Search over the biaxial strain in the plane normal to [111] for KMgF3 (cubic perovskite), target band gap 7.25 eV, tolerance 0.01 eV. Method PBEsol, program unnamed. Runs can be set up at -2.5, -2, -1.5, -1, -0.5 and 0 %. Intermediate settings are not possible.

Starting at 0 %, the result is 7.12 eV.

The starting setting was the end of the available range, and its value was too low. The search can move in one direction only. Next: -1.5 %, giving 7.25 eV. That meets the target 7.25 eV within tolerance. Search stopped after two runs.